I am looking for the share of N replaced by C at which the lattice parameter c of Al5GaN6 (Cm) comes to 7.448 Å (within 0.001 Å), using MACE-MPA-0 in MACE. I can only run calculations at the following settings: 0, 5.56, 8.33 and 16.67 %.

I started at 0 %, which gives 7.442 Å. First run: extreme setting, value too low. Remaining settings lie on one side. Run at 8.33 % gives 7.451 Å. On a linear estimate through the last two runs, the target lies at about 5.6 %. I used 5.56 %, the nearest available, and obtained 7.448 Å. Since this is within the tolerance, no further runs were needed.